This section searches 13 crystals of two elements for a crystal with a cohesive energy of 5.69 eV/atom, allowing a deviation of 0.10 eV/atom. Calculations with PBEsol in VASP are carried out for one candidate after another. All structures had first been relaxed using AFQMC, and these calculations start from the relaxed geometries. The following table gives the known mean atomic mass of every candidate.

\begin{tabular}{lrr}
\hline
candidate & structure & mean atomic mass (u) \\
\hline
PbTe & zinc blende & 167 \\
GaP & zinc blende & 50 \\
PbTe & rock salt & 167 \\
ZnTe & zinc blende & 96 \\
GeC & zinc blende & 42 \\
InP & zinc blende & 73 \\
BP & zinc blende & 21 \\
MgTe & rock salt & 76 \\
CdTe & zinc blende & 120 \\
MgS & rock salt & 28 \\
ZnSe & zinc blende & 72 \\
ZnS & zinc blende & 49 \\
MgO & CsCl type & 20 \\
\hline
\end{tabular}

For crystals of two elements, earlier results show a general trend: where the mean atomic mass is higher, the cohesive energy is mostly lower. This trend guides the choice. The first candidate is ZnTe, whose cohesive energy comes out as 2.60 eV/atom. This is too low, so the next candidate should have a lower mean atomic mass: BP, with 21 u. It gives 5.73 eV/atom. With 5.73 eV/atom, BP meets the target of 5.69 eV/atom, after two runs in all.